Finding a target minimum optical phonon frequency among crystals that contain gallium

Target: minimum optical phonon frequency equal to 124 cm⁻¹ within 4 cm⁻¹, among 12 crystals that contain gallium. Method MACE-MPA-0+D3(BJ), code MACE 0.3.16, one candidate per run.

For guidance, the known mean atomic mass of every candidate is listed below.

| candidate | mean atomic mass (u) |
|---|---|
| ScAlGa2O6 (Cm) | 30.74 |
| Ga4TeSeS2 (P3m1) | 68.70 |
| GaTlS2 (P3m1) | 84.56 |
| Al2GaIn4P7 (R3m) | 57.13 |
| GaInTe2 (R3m) | 109.94 |
| AlGaO3 (C2/m) | 28.94 |
| Ga3Te2Se (Cm) | 90.56 |
| Zn2Al3GaO8 (Cm) | 29.24 |
| Ba2TaGaN4 (P4mm) | 72.67 |
| AlGaIn2Se6 (Cm) | 80.02 |
| AlGaIn2O6 (P-6m2) | 42.23 |
| Y2GaInO6 (R3) | 45.83 |

In crystals that contain gallium, the mean atomic mass and minimum optical phonon frequency have mostly moved in opposite directions in earlier results: a higher mean atomic mass, a lower minimum optical phonon frequency. That is used to pick the next candidate.

I started with Ga4TeSeS2. Result: 26 cm⁻¹.

Since the value is too low, a lower mean atomic mass is needed. AlGaO3, with 28.94 u, gives 123 cm⁻¹.

This crystal meets the target within the tolerance. Total: two runs.